# Screening crystals of space group I4/mmm by their density

Suppose we want a crystal with a density of 6.67 g/cm³, give or take 0.30 g/cm³, among 12 crystals of space group I4/mmm. We calculate the density of the candidates one by one with revPBE, using SIESTA.

Here are the candidates with their mean atomic mass, which is known in advance.

```
candidate	mean atomic mass (u)
MoSi2	50.71
ScAu2	146.30
HfNi2Si2	70.41
ZnIr2B2	94.29
WSi2	80.00
Nb2W3	147.47
Hf2Au	184.65
InSn3	117.74
Sr3Hf2O7	60.99
LaCo2Ge2	80.41
LaPd2As2	100.32
BaRu2As2	97.86
```

Among crystals of space group I4/mmm, earlier results show that the density is mostly higher when the mean atomic mass is higher. This guided which candidate we tried. We begin the search with Nb2W3 and obtain a density of 14.36 g/cm³. Since we are above the target, we look for a lower mean atomic mass. For MoSi2 it is 50.71 u, and the result is 6.15 g/cm³. A linear estimate from the last two results points to a mean atomic mass of roughly 56.84 u. Among the crystals not yet calculated, Sr3Hf2O7 is nearest at 60.99 u, and we obtain 6.62 g/cm³. That matches the target of 6.67 g/cm³, and so this crystal is the one sought. The search took three runs in total.